Our aim is a crystal with a net spin moment per atom of 1.05 μB, within 0.07 μB, among 13 crystals of space group P-6. We calculate candidates one after the other with PBE+U in VASP.

The table shows the volume per atom of every candidate, taken from earlier calculations.

| candidate | volume per atom (Å³) |
|---|---|
| Eu2Ni12As4P3 | 13.7 |
| Gd2Fe3Cu9Sb7 | 18.1 |
| Eu2Ag12As7 | 20.6 |
| Gd2Ni12As7 | 13.9 |
| Eu2Ni9Cu3P7 | 13.2 |
| LiMnBO3 | 10.4 |
| GdZrCo12P7 | 11.8 |
| Gd5Ni9As4P3 | 16.0 |
| EuScCu12As7 | 15.9 |
| Eu2Mn9Ru3As7 | 15.0 |
| BaCa2Co6O12 | 11.1 |
| Gd5Zn3Au9Si4 | 19.6 |
| Gd7In6Ni5Ge3 | 21.5 |

Among crystals of space group P-6, a larger volume per atom mostly goes with a larger net spin moment per atom, according to earlier results. The search uses this to pick candidates. We start with BaCa2Co6O12, which gives 0.00 μB. The last value lies below the target, so the next candidate needs a larger volume per atom. We choose EuScCu12As7 (15.9 Å³), which gives 0.33 μB. We are below the target and move to a larger volume per atom: Gd5Zn3Au9Si4, at 19.6 Å³, yields 1.71 μB. A linear estimate from the last two results suggests a volume per atom of roughly 17.8 Å³. The closest remaining candidate is Gd2Fe3Cu9Sb7, with 18.1 Å³, whose calculation yielded 1.02 μB. The result identifies this crystal as the one sought, which completes the search.